# Tuning the mean nearest-neighbour distance of LiMgMn3ZnO8 (R3m) by biaxial strain in the (0001) plane

We look for the biaxial strain in the (0001) plane that brings the mean nearest-neighbour distance of LiMgMn3ZnO8 (R3m) to 1.9100 Å, to within 0.0008 Å, calculating with PBEsol in Quantum ESPRESSO. Only the settings -2.25, -1.5, -0.75 and 0 % were available for the calculations.

Our first run is at 0 %, and it comes out at 1.9149 Å.

The value so far is too high. Since stretching a crystal usually moves its atoms apart, the next setting should lie on the side that corrects this, so we try -1.5 %, which gives 1.9049 Å.

From the last two runs, a linear estimate gives about -0.74 %. We take the nearest available setting, -0.75 %, and obtain 1.9098 Å.

Since the result now agrees with the target within the tolerance, no further runs are needed.